A series of r2SCAN+D3(BJ)-ATM calculations in the unnamed code was undertaken to establish the biaxial strain in the (0001) plane at which the band gap of ZrSiC2 (P3m1) lies within 0.01 eV of 1.17 eV. Structural relaxation had been carried out in advance with r2SCAN, and the resulting geometries were used as given. Only the settings -1.6, -0.8, 0, +0.8 and +1.6 % are open to calculation in the present work.

The initial run was made at +1.6 % and produced 1.21 eV. The first run used the setting at one end of the range, and its value came out too high. That leaves only the settings on one side, so 0 % is tried next. It gives 1.14 eV. On a straight-line estimate through the last two results, the target lies at about +0.69 %. The next run was therefore made at +0.8 %, the nearest possible setting, and gave 1.17 eV. The result is within the tolerance, so no further runs are required.